Share of Se replaced by S and the lattice parameter c of CsYHgSe3 (Cmcm)

We seek the share of Se replaced by S that brings the lattice parameter c of CsYHgSe3 (Cmcm) to 10.72 Å, within 0.02 Å, using vdW-DF-cx calculations in SIESTA. Restriction: the setting is limited to 0, 16.7, 50, 83.3 and 100 %.

At 0 %, the first run gives 10.98 Å.

Since the first run already sat at an end of the range and came out too high, every remaining candidate lies on one side of it. Next: 16.7 %. Result: 10.87 Å.

By a straight line through the last two points, the target lies at about 39 %. Next run at 50 %, the nearest possible setting, gives 10.86 Å.

The step helped but fell short. Going further, to 100 %, gives 10.60 Å.

Estimate (straight line, last two runs): 77 %. Available setting closest to it: 83.3 %, with 10.71 Å.

The target is 10.72 Å, and this result is within the tolerance. Total: five runs.